We want to find the pressure at which TaVO5 (P2_1/m) has a lattice parameter a of 3.8787 Å, within 0.0020 Å. The runs are done with PBEsol in VASP. Keep in mind that calculations are available only at 0, 1.5, 3, 4.5 and 6 GPa, so the answer has to be one of these settings.

A first run at 0 GPa gives 3.8970 Å. So far the result is too high. Recall that pressure usually shortens the lattice parameters. Following that, we try 3 GPa next and obtain 3.8685 Å. A straight line through the last two runs reaches the target at about 1.9 GPa. The nearest available setting is 1.5 GPa, which gives 3.8797 Å. The result lies within the tolerance, and we are done.